Searching crystals of three elements for a wanted maximum zone-centre phonon frequency without LO shift

Among 13 crystals of three elements, I searched for one with a maximum zone-centre phonon frequency without LO shift of 177.3 cm⁻¹, to within 30.0 cm⁻¹, calculating candidates one by one with PET-OMat-S in UPET. The volume per atom of each candidate is known from earlier calculations:

\begin{tabular}{lrr}
\hline
candidate & structure & volume per atom (Å³) \\
\hline
AlGaMo6 & Pm-3 & 15.25 \\
NiPt5Si3 & Amm2 & 14.43 \\
Hf3TiN2 & Amm2 & 14.74 \\
Nb2CN & P4/mmm & 11.25 \\
Hf3Si3N8 & P-6 & 13.67 \\
LaGa5Fe & P4/mmm & 19.09 \\
NbAlO4 & P-42\_1m & 11.12 \\
W5Si9Sn & Fmm2 & 14.32 \\
RbCaF3 & cubic perovskite & 18.42 \\
ZrMnNi2 & Amm2 & 14.68 \\
Ba2HfTe4 & I4/mmm & 38.94 \\
ThAl8Pd4 & I4/mmm & 16.70 \\
CuAgN & P6\_3/mmc & 13.05 \\
\hline
\end{tabular}

Among crystals of three elements, a larger volume per atom has mostly gone with a lower maximum zone-centre phonon frequency without LO shift in earlier results, so I let that guide which candidate to try.

1. Starting with CuAgN, I obtain a maximum zone-centre phonon frequency without LO shift of 475.6 cm⁻¹.
2. To bring the value down I go to a larger volume per atom: LaGa5Fe at 19.09 Å³ gives 233.3 cm⁻¹.
3. The result is too high. Next is Ba2HfTe4, whose volume per atom is larger at 38.94 Å³, and it gives 172.2 cm⁻¹.

That matches the target of 177.3 cm⁻¹, so the search ends here after three runs.